The question is which of 8 crystals that contain phosphorus has a minimum direct gap of 0.5 eV, within 0.1 eV. The minimum direct gap is calculated with TASK in GPAW 26.7.0, one candidate after the other. Before these calculations, all structures had been relaxed with PBE. For all candidates, the mean atomic mass is known in advance:

| candidate | structure | mean atomic mass (u) |
|---|---|---|
| SrIn2SbP | P6_3mc | 94 |
| Zn3P2 | P4_2/nmc | 52 |
| Ga4InP5 | Imm2 | 55 |
| ZrCoP | half-Heusler | 60 |
| GaInAsP | Cm | 73 |
| BP | zinc blende | 21 |
| Ga2InP3 | R3 | 58 |
| AlGaIn2As2P2 | Pm | 67 |

The search relies on a rule for crystals that contain phosphorus. From earlier results, those with a higher mean atomic mass mostly show a smaller minimum direct gap. The first candidate is Zn3P2. Its minimum direct gap comes out as 1.1 eV. Above the target, so we move to a higher mean atomic mass. AlGaIn2As2P2 has 67 u and gives 1.5 eV. The result for AlGaIn2As2P2 does not follow the rule of thumb. So mean atomic mass does not explain everything. The search continues. With the result above the target, the search moved to SrIn2SbP, whose mean atomic mass is higher at 94 u, and obtained 0.6 eV. This crystal is the match. The search took three runs.